**Finding a crystal with a set formation energy among crystals that contain nickel**

The task was to find, among 11 crystals that contain nickel, one whose formation energy was -0.3223 eV/atom within 0.0200 eV/atom. Candidates were calculated one at a time with PBEsol in VASP. Values of mean nearest-neighbour distance for all candidates were already available from earlier calculations:

```
candidate          mean nearest-neighbour distance (Å)
CoNi6Cu (P4/mmm)                                  2.44
CdFeNiPb (P4mm)                                   2.73
Co3NiSn2 (Amm2)                                   2.55
TiNi8Si6Ge (R3)                                   2.34
Mn2NiSe2S (P3m1)                                  2.42
Al5NiRh2 (Pmm2)                                   2.50
NbAl2Ni9 (P4/mmm)                                 2.49
NiSbS (P2_13)                                     2.40
In2Ni3Ag (I4mm)                                   2.54
FeCo2Ni (I4/mmm)                                  2.46
CoNiB (Fmmm)                                      2.10
```

The choice was guided by earlier results for crystals that contain nickel: a larger mean nearest-neighbour distance mostly went with a higher formation energy. First, CdFeNiPb was calculated and gave 0.3835 eV/atom. Since the result was too high, we chose TiNi8Si6Ge, with a smaller mean nearest-neighbour distance of 2.34 Å. It gave -0.5038 eV/atom. A straight line through the last two results put the target at a mean nearest-neighbour distance of about 2.42 Å. Of those left, Mn2NiSe2S came nearest, at 2.42 Å, and gave -0.3073 eV/atom. This was the crystal being looked for, and the search ended there.